For Ta2Nb3VC6 (C2/m), the biaxial strain in the (100) plane required for a density of 9.61 g/cm³ within 0.02 g/cm³ is located by successive PET-OMAD-S runs in UPET. Calculations are available only at the following settings: 0, +0.75, +1.5 and +2.25 %.

The search starts at 0 %, giving 9.90 g/cm³.
It is known that stretching a crystal usually lowers its density. As the value so far is too high, the search moves to +1.5 %, which gives 9.68 g/cm³.
From a straight line through the last two runs, the target lies at about +1.98 %. The run at +2.25 %, the closest available setting, gives 9.57 g/cm³.
No setting meets the tolerance. The target of 9.61 g/cm³ lies between the results for +1.5 % and +2.25 %, which are neighbouring settings, but neither result is close enough. The closest is +2.25 %, at 9.57 g/cm³. Linear interpolation between the two places the target at about +1.98 %.